Out of 14 crystals of space group P3m1, we look for a crystal whose elastic constant C11 comes to 104.82 GPa, allowing 10.00 GPa. Its elastic constant C11 is computed candidate by candidate with PET-MAD-S 1.6 in UPET. The volume per atom of every candidate is already known from earlier calculations, as the following table shows.

```
candidate	volume per atom (Å³)
Si4Ge2SnC	19.7
Zr3WMo2N6	11.2
Ti2AlAg	16.9
Zn3Hg3Te5Se	31.0
MgZn3Te2Se2	26.7
AlGa4InN6	11.9
CdPbTeS	34.4
Si4Ge7Sn	22.9
ZrHf2C2N	12.4
AuPd2SnSb	19.9
CdHg2Se3	29.5
AlGa4InAs6	23.8
AlGa4InP6	21.2
GaB2SbAs2	18.1
```

For crystals of space group P3m1, earlier results suggest that the volume per atom and the elastic constant C11 tend to move in opposite directions: a larger volume per atom mostly comes with a lower elastic constant C11. This guides the choice of candidates.

1. The first candidate is CdPbTeS, and its elastic constant C11 comes out as 55.52 GPa.
2. That result is too low, so a crystal with a smaller volume per atom comes next: CdHg2Se3, whose volume per atom is 29.5 Å³. It gives 69.50 GPa.
3. From the last two points, a straight line reaches the target at a volume per atom of about 17.1 Å³. We therefore calculate Ti2AlAg, whose volume per atom of 16.9 Å³ is closest, and obtain 103.63 GPa.

This crystal is therefore the one the search was looking for.